The target is a lattice parameter a of 5.145 Å for Ta4NbVN6 (P-6), with a tolerance of 0.002 Å. The pressure is varied, and each setting is calculated with PBEsol in VASP 6.6.1. Only the values 0, 2.5, 5 and 7.5 GPa can be sampled in the calculations.

The starting point is 7.5 GPa. It gives 5.103 Å. The value is too low at this point. We moved to 2.5 GPa, since pressure usually shortens the lattice parameters. The new value is 5.130 Å. A straight line through the last two runs reaches the target at about -0.3 GPa. The nearest available setting is 0 GPa, which gives 5.144 Å. This result lies close enough to the target of 5.145 Å. The search stops after three runs.

The table below lists all runs in the order in which they were made.

| pressure (GPa) | a (Å) |
|---|---|
| 7.5 | 5.103 |
| 2.5 | 5.130 |
| 0 | 5.144 |